Pressure as a route to a target band gap in Al3As2P (P3m1)

At what pressure does the band gap of Al3As2P (P3m1) reach 1.438 eV within 0.005 eV? Runs with revPBE+D3 in PySCF settle this. The calculations rest on structures relaxed earlier with PBEsol. Calculations are available only at 0, 1, 2, 3 and 4 GPa, so the answer must be chosen from these settings.

In the first run, at 0 GPa, the value obtained is 1.492 eV. The value from the first run, made at a limiting setting, exceeds the target. The search therefore continues on the only side left, where 1 GPa gives 1.465 eV.

From a linear estimate based on the last two runs, the target should lie near 2.0 GPa. The run at 2 GPa, the nearest available setting, gives 1.439 eV. The target of 1.438 eV is thereby reached within the tolerance, after three runs in total.